Finding the pressure that gives TaWAs2Cl2 (P-6m2) the wanted change in volume per atom

We look for the pressure that gives TaWAs2Cl2 (P-6m2) a change in volume per atom of −3.25 %, within 0.30 %, using PBE+D3(BJ) calculations in the unnamed code. The settings that can be run are 2, 4, 6 and 8 GPa, and nothing in between.

We start at 4 GPa and obtain −5.69 %.

This is too low, and a single run does not show which way to go, so a second run is made at 6 GPa. It gives −7.71 %.

A straight line through the last two runs reaches the target at about 1.6 GPa. The nearest available setting is 2 GPa, which gives −3.22 %.

Since this is within the tolerance, no further runs are needed. In total the search took three runs.